Which of 13 films that contain gallium has a surface energy of 0.39 J/m², within a tolerance of 0.02 J/m²? To answer this, the surface energy of individual candidates is calculated in turn with SevenNet-l3i5 in SevenNet 0.13.0. Values of the mean nearest-neighbour distance, obtained in earlier calculations, are available for all candidates and are given below.

| candidate | crystal structure | film | mean nearest-neighbour distance (Å) |
|---|---|---|---|
| GaIn4As4P(11-20) | R3m | 6.3 Å | 2.58 |
| Ga4InSb5(11-20) | R3m | 6.7 Å | 2.67 |
| Ga4As3P(11-20) | R3m | 6.0 Å | 2.42 |
| AlGa2InP4(010) | Cm | 7.9 Å | 2.37 |
| AlGaInP3(11-20) | P3m1 | 7.9 Å | 2.38 |
| GaAl3As4(010) | Cm | 9.9 Å | 2.46 |
| ScGa2InO6(10-10) | P-3m1 | 11.5 Å | 1.98 |
| GaN(110) | zinc blende | 6.4 Å | 1.90 |
| GaInCu2O4(11-20) | P-3m1 | 6.3 Å | 1.88 |
| Al2Ga3As5(010) | Cm | 4.0 Å | 2.42 |
| GaSb(11-20) | wurtzite | 10.8 Å | 2.65 |
| Ga2O3(100) | C2/m | 6.1 Å | 1.89 |
| Ga2InSb2As(11-20) | P3m1 | 8.8 Å | 2.60 |

In selecting candidates, use is made of the observation, based on earlier results for films that contain gallium, that a larger mean nearest-neighbour distance is mostly associated with a lower surface energy.

1. As the first candidate, Al2Ga3As5(010) is calculated, yielding a surface energy of 0.50 J/m².
2. The result is above the target, which points to a crystal with a larger mean nearest-neighbour distance. For GaAl3As4(010), with a mean nearest-neighbour distance of 2.46 Å, the value obtained is 0.59 J/m².
3. This departs from the rule of thumb: the result for GaAl3As4(010) lies further from the target, so factors other than the mean nearest-neighbour distance must also play a part. Since the result exceeds the target, the next candidate is chosen with a larger mean nearest-neighbour distance. This is GaSb(11-20), with a mean nearest-neighbour distance of 2.65 Å, and its calculation yields 0.39 J/m².

As this value is within the tolerance of the target, the search is concluded, and this crystal is the one sought.